## Finding the strain along [0001] under uniaxial stress that gives Co3PtSnS2 (R-3m) a chosen transverse strain

This section looks for the strain along [0001] under uniaxial stress at which Co3PtSnS2 (R-3m) has a transverse strain of 0.331 %. A deviation of 0.060 % is allowed. The calculations use PET-OMat-S in UPET 0.3.1. Runs are possible only at the following settings: -1.6, -0.8, +0.8 and +1.6 %.

The first calculation is at +1.6 %. The result is −0.547 %.

So far the result is too low. Since a crystal that is stretched in one direction usually shrinks across it, the next setting should be −0.8 %. The run with −0.8 % gives 0.318 %. This value is close enough to 0.331 %. No further runs are needed.